Among 14 films with (110) faces, the one with an ionisation energy of 8.049 eV, within 0.200 eV, was sought. The ionisation energy was calculated for one candidate at a time with r2SCAN in VASP 6.6.1. The following table gives the band gap of the candidates, taken from earlier calculations.

```json
[
  {"candidate": "Cs2Te3(110)", "crystal structure": "Cmc2_1", "film": "13.7 Å", "band gap (eV)": 1.0},
  {"candidate": "GeSnSe2(110)", "crystal structure": "Cmc2_1", "film": "4.2 Å", "band gap (eV)": 1.4},
  {"candidate": "Cd2SeS(110)", "crystal structure": "–", "film": "9 Å, S at the surface", "band gap (eV)": 1.8},
  {"candidate": "CuBr(110)", "crystal structure": "zinc blende", "film": "8.1 Å", "band gap (eV)": 1.7},
  {"candidate": "YAsO4(110)", "crystal structure": "I4_1/amd", "film": "10.0 Å", "band gap (eV)": 4.3},
  {"candidate": "AlAs(110)", "crystal structure": "zinc blende", "film": "6.1 Å", "band gap (eV)": 0.6},
  {"candidate": "AlPO4(110)", "crystal structure": "C222_1", "film": "5.1 Å", "band gap (eV)": 6.6},
  {"candidate": "SiGe(110)", "crystal structure": "Imm2", "film": "3.4 Å, H-capped", "band gap (eV)": 2.1},
  {"candidate": "ScNiSb(110)", "crystal structure": "half-Heusler", "film": "8.5 Å", "band gap (eV)": 0.2},
  {"candidate": "Si3Ge(110)", "crystal structure": "Cmcm", "film": "12.7 Å, H-capped", "band gap (eV)": 1.1},
  {"candidate": "ZrSiO4(110)", "crystal structure": "I4_1/amd", "film": "7.0 Å", "band gap (eV)": 4.6},
  {"candidate": "Cs2PtBr6(110)", "crystal structure": "Fm-3m", "film": "3.9 Å", "band gap (eV)": 2.1},
  {"candidate": "ZnF2(110)", "crystal structure": "rutile", "film": "6.8 Å", "band gap (eV)": 4.0},
  {"candidate": "Sc2Ga3N5(110)", "crystal structure": "–", "film": "8 Å, Sc at the surface", "band gap (eV)": 0.9}
]
```

In the search, use was made of the tendency, seen in earlier results for films with (110) faces, of a larger band gap to go mostly with a higher ionisation energy.

The calculation for Sc2Ga3N5(110), taken first, gave 3.025 eV. A crystal with a larger band gap was needed after this low value, and ZrSiO4(110), at 4.6 eV, was calculated, giving 8.104 eV. This crystal is thus the one that was looked for, and no further candidates were calculated.